## Progress on finding the pressure that gives HfO2 (P4_2/nmc) the wanted maximum zone-centre phonon frequency without LO shift

Using PBEsol in VASP, we searched for the pressure that brings the maximum zone-centre phonon frequency without LO shift of HfO2 (P4_2/nmc) to 715 cm⁻¹, with a tolerance of 2 cm⁻¹. The set of settings we were able to run comprises 0, 4, 8 and 12 GPa and nothing else.

At 0 GPa, the first calculation returned 674 cm⁻¹. After the first run, made at an extreme of the range, came out too low, the direction of the search was fixed, and the following run at 8 GPa produced 698 cm⁻¹. From a linear estimate based on the last two runs we expected the target at about 13.7 GPa, so we ran at 12 GPa, the closest setting available, and obtained 714 cm⁻¹. The result matches the target of 715 cm⁻¹ within the tolerance, and with three runs made the search was finished.